Calculations with revTPSS in VASP 6.6.1, one candidate at a time, should find which of 11 crystals that contain sulfur has a minimum direct gap of 2.19 eV within 0.09 eV. The crystal structures come from an earlier relaxation with r2SCAN. The known mean atomic mass of all candidates appears in the following table.

| candidate | structure | mean atomic mass (u) |
|---|---|---|
| MgS | P6_3mc | 28.18 |
| CoAsS | Pca2_1 | 55.30 |
| Cd2SeS | Pmn2_1 | 83.96 |
| Na3SbS4 | I-43m | 39.87 |
| Hg2Pb3S5 | C2/m | 118.31 |
| MgCdS2 | P4/mmm | 50.21 |
| PbS | rock salt | 119.63 |
| CdHgS2 | Pmn2_1 | 94.28 |
| BPS4 | I-4 | 28.34 |
| Cd3Se2S | Cmc2_1 | 87.87 |
| Cd5Se2S3 | R3m | 81.62 |

The choice follows a trend from earlier results for crystals that contain sulfur: those with a higher mean atomic mass mostly have a smaller minimum direct gap. Starting with MgCdS2, we find a minimum direct gap of 1.64 eV. Too low, so we pick a crystal with a lower mean atomic mass, namely MgS at 28.18 u. It yields 3.69 eV. A linear estimate gives a mean atomic mass of about 44.30 u. Na3SbS4 comes nearest among the remaining candidates, with 39.87 u, and its result is 2.25 eV. So the search ends here, with the crystal it looks for.